For TiWO5 (Pmn2_1) I look for the biaxial strain in the (001) plane at which the minimum direct gap comes to 1.597 eV, within 0.050 eV, using r2SCAN calculations in GPAW. For this question I work with the settings -2.4, -1.2, 0, +1.2 and +2.4 % only, because those are the ones at which a run can be done.

At −2.4 % I obtain 1.262 eV. Since the first run sat at the edge of the range and fell short, I can only move in one direction. I take 0 % and obtain 1.841 eV. A straight line through the last two runs reaches the target at about −1.0 %. The nearest setting available is −1.2 %, which gives 1.568 eV. This is close enough to the target of 1.597 eV, and the search ends after three runs.

All the runs I went through are set out below in the order in which they were done.

```
strain (%),minimum direct gap (eV)
-2.4,1.262
0,1.841
-1.2,1.568
```